Ni9Sn2Sb (I4/mmm): finding the right strain along [100] under uniaxial stress for a target density

Task: tune the strain along [100] under uniaxial stress until Ni9Sn2Sb (I4/mmm) has a density of 9.409 g/cm³, within 0.005 g/cm³. All runs are SevenNet-l3i5 in SevenNet 0.13.0. The available settings are limited to -3, -1.5, 0, +1.5 and +3 %, and the answer must be sought among these.

At −3 % the first run comes out at 9.521 g/cm³.

With the value too high and knowing that stretching a crystal usually lowers its density, we step over to −1.5 %. That run gives 9.499 g/cm³.

Going by a linear estimate, about +4.6 %. The nearest setting is +3 %, giving 9.412 g/cm³.

That matches 9.409 g/cm³ within the tolerance. Search finished.

Below is the full list of runs described above, kept in run order.

\begin{tabular}{lr}
\hline
strain (\%) & density (g/cm³) \\
\hline
-3 & 9.521 \\
-1.5 & 9.499 \\
3 & 9.412 \\
\hline
\end{tabular}